The task here is to find the biaxial strain in its plane that brings the minimum direct gap of In2SeS (single layer) to 1.957 eV, with a tolerance of 0.030 eV. The answer comes from calculations with r2SCAN using GPAW 26.7.0. Calculations are available only at the following settings: -1.2, 0, +1.2 and +2.4 %.

A first run at +2.4 % yields 1.747 eV. Since the first run already sat at one end of the range of settings and its value was too low, the remaining candidates all lie on one side of it. Of these, 0 % comes next, and it gives 2.166 eV. If we draw a straight line through the last two results, it meets the target near +1.2 %. We run at +1.2 %, the closest setting available, and obtain 1.950 eV. This is within the tolerance of the target, so the search ends here.